## Target lattice parameter a of AlN (rock salt): search over pressure

Which pressure gives AlN (rock salt) a lattice parameter a of 4.025 Å, within 0.001 Å? This is determined with r2SCAN in the unnamed code. Runs are possible only at the following settings: 0, 1.5, 3 and 6 GPa.

First run at 0 GPa: 4.039 Å.
So far the result is too high, and because pressure usually shortens the lattice parameters, the search moves to 1.5 GPa: 4.032 Å.
A straight line through the last two runs reaches the target at about 3.0 GPa. The nearest available setting, 3 GPa, gives 4.025 Å.
This is within the tolerance. The search is complete after three runs.

The following table collects the runs in the sequence in which they were performed.

| pressure (GPa) | a (Å) |
|---|---|
| 0 | 4.039 |
| 1.5 | 4.032 |
| 3 | 4.025 |